Finding a crystal with a given density among crystals that contain oxygen

Our task is to find, among 8 crystals that contain oxygen, a crystal with a density of 6.76 g/cm³, within 0.10 g/cm³. Each candidate is calculated in turn with PET-MAD-S 1.6, using UPET 0.3.1. As a guide, the following table gives the known mean atomic mass of each candidate.

| candidate | structure | mean atomic mass (u) |
|---|---|---|
| TaSbO5 | I4mm | 55 |
| KCdCO3F | P-6m2 | 33 |
| Mg2SiO4 | Pnma | 20 |
| Zr2SiGeO8 | Cmm2 | 34 |
| ZrCu2WO6 | R-3 | 50 |
| ZnIn2O4 | spinel | 51 |
| BaTiO3 | R3m | 47 |
| Ba2ZrSnO6 | Fm-3m | 58 |

Earlier results for crystals that contain oxygen show that those with a higher mean atomic mass mostly have a higher density, and this guides our choice among the candidates.

The first candidate is Zr2SiGeO8, and the calculation gives a density of 5.38 g/cm³. As the last result is too low, we pick BaTiO3, whose mean atomic mass of 47 u is higher, and find 5.94 g/cm³. To raise the result, a candidate with a higher mean atomic mass is selected: ZnIn2O4 (51 u), giving 6.72 g/cm³. The result lies close enough to the target of 6.76 g/cm³, and this crystal is therefore the one sought.